How to find the strain along [111] under uniaxial stress that gives ZnTe (zinc blende) a wanted transverse strain

Using PBEsol in VASP, we calculate the transverse strain of ZnTe (zinc blende) at several settings of the strain along [111] under uniaxial stress, looking for the one that gives -0.21 % within 0.04 %. Runs are available at -1.6, -0.8, +0.8 and +1.6 % and at no other settings.

To begin, we try -1.6 %. The result is 0.39 %. The value so far is too high. We know that a crystal that is stretched in one direction usually shrinks across it, so the next setting to try is -0.8 %. It gives 0.19 %. Drawing a straight line through the last two results, we expect the target near +0.80 %. We run at +0.8 %, the closest setting we can use, and get -0.19 %. We are now close enough to the target of -0.21 %, and the search is complete after three runs.